For BN (zinc blende), the share of B replaced by Al is sought at which the maximum zone-centre vibration frequency comes to 708.6 cm⁻¹, with a tolerance of 20.0 cm⁻¹. Each run uses PBEsol as implemented in VASP. The available runs are restricted to the settings 0, 25, 50, 75 and 100 %.

The first run, at 25 %, gives 1018.9 cm⁻¹. As the value is too high and its dependence on the setting is not yet known, the next run is placed at 0 %. It gives 1150.8 cm⁻¹. From the last two runs, a linear estimate puts the target at approximately 84 %. The next run is therefore at 75 %, the nearest setting available, and gives 759.2 cm⁻¹.

The last step moved in the right direction but not far enough. The next run, at 100 %, goes further and gives 703.8 cm⁻¹. The value is within the tolerance of the target, so the search stops here, after four runs in total. From interpolation between the runs, exactly 708.6 cm⁻¹ corresponds to a setting of about 97.8 %.